The aim is to find, among 16 crystals of space group P-3m1, one with a minimum optical phonon frequency of 81.73 cm⁻¹ within 5.00 cm⁻¹. Candidates are calculated one by one using PET-OMat-S in UPET.

Values of bulk modulus from earlier calculations are available for all candidates:

| candidate | bulk modulus (GPa) |
|---|---|
| Zr2InTe3 | 40.60 |
| MgPb2Te2Se | 42.39 |
| Y3Si2I | 42.37 |
| KIrS2 | 69.02 |
| MnCdTe2 | 47.43 |
| BaEuSi4 | 54.76 |
| Al3NiCu2 | 133.19 |
| KEuPt2As2 | 50.47 |
| NbMnAs2 | 101.77 |
| Hf3Ti3Al6C10 | 196.11 |
| NbMoN2 | 319.51 |
| AuRhSn2 | 90.44 |
| TiNb2CN2 | 267.46 |
| MgHfAg2Se4 | 44.80 |
| Hf4Sn2CN | 143.76 |
| CrGeTe2 | 52.69 |

In earlier results for crystals of space group P-3m1, crystals whose bulk modulus is higher mostly have a minimum optical phonon frequency that is higher as well. This trend steers the search. The calculation for KIrS2, the first candidate, yields a minimum optical phonon frequency of 94.10 cm⁻¹. Too high. The next choice is MgHfAg2Se4, whose bulk modulus of 44.80 GPa is lower, and it yields 10.40 cm⁻¹. The last two results, joined by a straight line, indicate a bulk modulus of around 65.44 GPa. The closest candidate still available is BaEuSi4 (54.76 GPa). Its result is 80.39 cm⁻¹. As this falls within the tolerance, the search ends with this crystal after three runs.